At which strain along [100] under uniaxial stress does the effective hole mass of Mg2SiO4 (Pnma) come to 2.18 mₑ, within 0.01 mₑ? Calculations with r2SCAN in VASP 6.6.1 answer this. Runs are possible at -1.6, -0.8, 0, +0.8 and +1.6 % and at no other setting.

The search begins at 0 %. The result is 2.15 mₑ. This is too low, and one run alone does not show which way to go, so a second run is made at +0.8 %. It gives 2.18 mₑ. That result is close enough to 2.18 mₑ, and the search stops.